The aim is to find the biaxial strain in the (0001) plane that brings the in-plane stress of Y3Sc2InN6 (P3m1) to 3.9 GPa, within 0.4 GPa. This is done by a sequence of calculations with PBE in VASP. The settings open to calculation are restricted to -1, -0.5, +0.5 and +1 %.

A first calculation is made at -0.5 %, giving -2.0 GPa. The value obtained so far is too low. Since more stretching needs more tensile stress, the next run is made at +1 %, which gives 3.7 GPa. This is within the tolerance, and the search ends.